Which of the 11 point defects in crystals that contain silicon has a maximum gap near the Fermi level of 0.785 eV, within 0.100 eV? We calculate the maximum gap near the Fermi level of one candidate after another with PBEsol in Quantum ESPRESSO 7.5. We begin from the changes in volume per atom obtained in earlier calculations, shown for each candidate in the table that follows.

| candidate | crystal structure | defect | change in volume (%) |
|---|---|---|---|
| SiSnC2 | P3m1 | P-doped, cell of 32 atoms | -0.55 |
| SiGe5N8 | I-4 | 6.25% S | 4.84 |
| Si4GeC5 | P3m1 | In-doped, cell of 40 atoms | 1.62 |
| Ge2SiN4 | I-42d | 12.5% In | 3.18 |
| ZnSiO3 | R32 | Ga-doped, cell of 40 atoms | 1.56 |
| SiO2 | C2 | 12.5% N | 3.13 |
| TiSi3O8 | Immm | N-doped, cell of 36 atoms | 0.70 |
| SiGeO4 | P2_1/c | Ag-doped, cell of 36 atoms | 4.14 |
| SiPbC2 | P3m1 | Al-doped, cell of 48 atoms | 0.18 |
| SiBi12O20 | I23 | N-doped, cell of 33 atoms | 0.78 |
| Si | diamond | Ga-doped, cell of 54 atoms | 0.25 |

Among point defects in crystals that contain silicon, a larger change in volume per atom has mostly gone together with a larger maximum gap near the Fermi level in earlier results. This trend, which we apply only within point defects in crystals that contain silicon, guides our choice.

We start with P-doped SiSnC2 and obtain a maximum gap near the Fermi level of 0.676 eV.

As this falls short, the next choice is Ga-doped Si, whose change in volume per atom of 0.25 % is larger, and its result is 0.377 eV.

This goes against the rule of thumb, since Ga-doped Si lands further from the target. Other things than the change in volume per atom matter too, and the search carries on. Since the result is below the target, we turn to a crystal with a larger change in volume per atom, namely N-doped SiBi12O20 (0.78 %). It gives 1.986 eV.

That is too high, so the next candidate should have a smaller change in volume per atom: N-doped TiSi3O8, with 0.70 %, which gives 0.727 eV.

This is the crystal we were looking for, so the search ends here after four runs.